### ZnBe2F6 (C222): adjusting biaxial strain in the (001) plane to reach a chosen volume per atom

Goal: find the biaxial strain in the (001) plane at which the volume per atom of ZnBe2F6 (C222) reaches 15.11 Å³, within 0.01 Å³. We run PBEsol calculations in Quantum ESPRESSO 7.5. We can run the calculations only at 0, +0.8, +1.6 and +2.4 %.

At 0 % the calculation returns 15.05 Å³. The value so far is too low. Since stretching a crystal usually gives it more volume, the next run moves to +1.6 %, which gives 15.18 Å³. The linear estimate from the last two runs points to +0.74 %. We run at +0.8 %, the closest setting we have, and get 15.12 Å³. The result falls within the tolerance, and the search ends.

All runs so far appear here in order:

| strain (%) | volume per atom (Å³) |
|---|---|
| 0 | 15.05 |
| 1.6 | 15.18 |
| 0.8 | 15.12 |